At which thickness of a film with (100) faces does Sc4AlN5 (I4/m) reach an electron affinity of 2.86 eV, to within 0.02 eV? This is settled by r2SCAN calculations run in the unnamed plane-wave code. Only 3.5, 6.9, 10.4 and 13.9 Å are available as settings for the runs.

Starting point 13.9 Å yields 2.93 eV. With the starting run at the edge of the range and its value too high, all remaining candidates lie on one side. Result for 6.9 Å: 2.30 eV. Bracketed by 6.9 Å and 13.9 Å. Next is 10.4 Å, which sits between them, with 2.87 eV. Close enough to 2.86 eV. Done after three runs.